Using VASP 6.6.1 with LDA, we search for the share of Ta replaced by Sb at which NaTaO3 (cubic perovskite) has a mean nearest-neighbour distance of 2.1107 Å, to within 0.0008 Å. Runs can be done at 0, 33.3, 66.7 and 100 %, but not at any setting in between or beyond.

A first calculation at 0 % yields 2.1250 Å. The value from the first run, taken at one end of the settings, is too high. Settings on one side are all that is left to try. Next comes 66.7 %, giving 2.1103 Å. That meets the target of 2.1107 Å. The search is complete after two runs. Interpolation between the runs places exactly 2.1107 Å at about 64.9 %.